# Crystals of space group I4/mmm screened by elastic constant C44

The task is to find, among 9 crystals of space group I4/mmm, one with an elastic constant C44 of 39 GPa, within 4 GPa. Candidates are calculated one after another with LDA in SIESTA.

The following table collects the mean nearest-neighbour distance of the candidates, as obtained in earlier calculations.

\begin{tabular}{lr}
\hline
candidate & mean nearest-neighbour distance (Å) \\
\hline
TiH2 & 1.8809 \\
TaAl3 & 2.6812 \\
Bi2SeO2 & 2.5056 \\
Sn & 3.2544 \\
HfH2 & 2.0151 \\
VAl3 & 2.6204 \\
In & 3.2524 \\
Ga & 2.8780 \\
SnPb2TeSe2 & 3.0253 \\
\hline
\end{tabular}

Earlier results for crystals of space group I4/mmm show that those with a larger mean nearest-neighbour distance mostly have a lower elastic constant C44, and we use this to guide the choice.

First, Ga is calculated, with a result of 5 GPa.

The result lies below the target, so we pick Bi2SeO2, whose mean nearest-neighbour distance of 2.5056 Å is smaller. Its result is 30 GPa.

The value is too low. HfH2, whose mean nearest-neighbour distance is smaller at 2.0151 Å, comes next and gives 44 GPa.

The outcome of this search is negative. Based on the results in hand and on the rule that steered the choice of candidates, we expected the right crystal to have a mean nearest-neighbour distance somewhere between 2.0151 Å and 2.5056 Å. The remaining candidates all lie outside that range, so no further run was set up. Of the crystals computed, HfH2 gave the nearest value, 44 GPa.